Calculations with MACE-MPA-0 in MACE 0.3.16 are used to identify which of 11 crystals that contain hafnium has a formation energy of -1.48 eV/atom, within 0.10 eV/atom. The candidates are treated one at a time. The following table lists the mean nearest-neighbour distance of the candidates, taken from earlier calculations.

| candidate | mean nearest-neighbour distance (Å) |
|---|---|
| HfTiZnPd (P4mm) | 2.7618 |
| Hf2TlSbO6 (Amm2) | 2.1210 |
| Zr3HfS8 (P-4m2) | 2.5462 |
| Mg2ZrHf2TiO10 (Cm) | 1.9963 |
| Sc2Hf2InN5 (R-3m) | 2.2813 |
| Ba3Hf2TiO9 (P4/mmm) | 2.2204 |
| ZrHfSi2Ge2 (C2) | 2.6986 |
| Hf2CoIr3Si4 (C222) | 2.4466 |
| HfTaSi4 (C2/m) | 2.5204 |
| Sr2HfSnO6 (P4/m) | 2.1911 |
| Ba2Ca2HfTi3O12 (P-4) | 2.1176 |

For crystals that contain hafnium, earlier results indicate that the formation energy is mostly higher where the mean nearest-neighbour distance is larger. The choice of the next candidate follows this.

The search begins with Sr2HfSnO6, which gives -2.96 eV/atom.

This is too low, so a crystal with a larger mean nearest-neighbour distance is taken next: HfTaSi4, whose mean nearest-neighbour distance is 2.5204 Å. It gives -0.46 eV/atom.

A straight line through the last two results puts the target at a mean nearest-neighbour distance of about 2.3860 Å. Of those left, Hf2CoIr3Si4 comes nearest (2.4466 Å), and it gives -0.83 eV/atom.

A straight line through the last two results puts the target at a mean nearest-neighbour distance of about 2.3170 Å. Of the remaining candidates, Sc2Hf2InN5 comes nearest (2.2813 Å), and it gives -1.52 eV/atom.

This identifies the crystal sought, after four runs.